Using CP2K at the PBEsol level, we search for the strain along [001] under uniaxial stress at which Ni3IrSi4 (Cc) attains a mean nearest-neighbour distance of 2.3051 Å, to within 0.0004 Å. No settings other than -0.8, 0, +0.8 and +1.6 % were included in the calculations.

An initial run at 0 % yields 2.3022 Å. The present value is too low. Because stretching a crystal usually moves its atoms apart, the appropriate next setting is +0.8 %, and this yields 2.3050 Å. The result agrees with 2.3051 Å to within the tolerance, so the search ends here, after two runs in total.